### Finding the biaxial strain in the (100) plane that gives Ir3WO8 (C2/m) a wanted strain normal to the plane

At which biaxial strain in the (100) plane does the strain normal to the plane of Ir3WO8 (C2/m) reach 2.0 %, within 0.2 %? To answer this, calculations with PET-MAD-S 1.6 in UPET 0.3.1 are run at several settings. The calculations, however, can only be carried out at -1.5, -0.75, +0.75 and +1.5 %, and at no other settings.

The search opens with a run at −0.75 %, and the result is 0.9 %.

The result up to this point is too low. It is known that a crystal that is stretched in a plane usually gets thinner across it, so the setting has to be shifted accordingly, and with −1.5 % the calculation gives 2.0 %.

Since this is within the tolerance, no further runs are needed, and the search ends after two runs.